Our question is at what strain along [100] under uniaxial stress the mean nearest-neighbour distance of Cd3Te2Se (I-4m2) reaches 2.712 Å, allowing a tolerance of 0.001 Å. To answer it, we run calculations with bond-order in LAMMPS. Only -3.6, -2.4, -1.2 and 0 % are available as settings for the runs, and any answer must be chosen from among them.

We begin with a first run at 0 %, which gives 2.719 Å. Since the result so far is too high and since stretching a crystal usually moves its atoms apart, the sensible next step is -1.2 %. Running it gives 2.713 Å. The result lies within the tolerance, which means the search is finished. Reaching 2.712 Å took two runs.